This search looked for a crystal among 15 crystals of four elements with an effective electron mass of 0.08 mₑ, within 0.02 mₑ. The effective electron mass was computed one candidate at a time, with PW91 in SIESTA 5.4.2. Before the search, the band gap of each candidate was collected from earlier calculations:

```
candidate     structure  band gap (eV)
Li2Al3AuO6         C2/m          2.405
AlGaInN3           P3m1          0.729
ZnHgS2O8             Pm          2.391
Al2In3BN6          P31m          0.804
LaAlBi2O6            R3          2.722
Cs2Rb2Se3S3          Cm          0.875
Sr3ZrHf2O9         Cmmm          3.475
LiHf2AlO6          Pmm2          2.204
Na2TaNbO6            R3          2.469
Ba2SrTi3O9         Cmmm          1.730
Ga4SbAsP2           I-4          0.491
Cs2Sn2Br3Cl3       Amm2          0.873
Li2TaNbO6           R-3          2.670
Mg2Zn2CdO5          R3m          0.865
Al4In2As5P           Cm          1.109
```

Earlier results showed a trend for crystals of four elements: those with a larger band gap mostly had a larger effective electron mass. This guided which candidate was tried. The first calculation was for ZnHgS2O8, and the result was 0.43 mₑ. This was too high, so a crystal with a smaller band gap was chosen next: Al4In2As5P, whose band gap was 1.109 eV. It gave 0.09 mₑ. This matched the target of 0.08 mₑ, and the search was stopped.